The task is to find, among 11 germanium vacancies, one with a defect formation energy of 11.1 eV within 0.4 eV. Each candidate is calculated in turn with PBE in the unnamed plane-wave code.

The outward shift of the neighbours of each candidate is known from earlier calculations:

```
candidate,crystal structure,defect,mean outward shift of neighbours (Å)
GeSnO4,P2_1/c,"Ge vacancy, cell of 35 atoms",0.1
SiGeO4,P2_1/c,"Ge vacancy, cell of 35 atoms",0.1
MgZnSiGeO6,R3,"Ge vacancy, cell of 39 atoms",0.2
Si2GeSnC2,P3m1,"Ge vacancy (site 1 of 2), cell of 47 atoms",-0.5
LaCu2Ge2,I4/mmm,"Ge vacancy, cell of 24 atoms",-0.2
CaGe2O5,P-1,"Ge vacancy (site 3 of 3), cell of 31 atoms",0.2
GeSeS,–,"Ge vacancy, sheet, cell of 47 atoms",0.0
Ta3SiGe5,C2,"Ge vacancy (next to 5 Ge and 5 Ta), cell of 26 atoms",0.0
SiGe6Sn5,P31m,"Ge vacancy (site 3 of 3), cell of 35 atoms",-0.2
Ge2SiN4,Cc,"Ge vacancy (site 2 of 2), cell of 27 atoms",0.1
SiGe,wurtzite,"Ge vacancy, cell of 35 atoms",-0.3
```

Earlier results for germanium vacancies show that those with a larger outward shift of the neighbours mostly have a higher defect formation energy. This guides the choice of the next candidate.

The search begins with the Ge vacancy in SiGe, which gives 3.2 eV. To bring the value up, the Ge vacancy in GeSnO4 is taken next, since its outward shift of the neighbours is larger (0.1 Å). The result is 11.2 eV. That matches the target of 11.1 eV, and the search stops after two runs.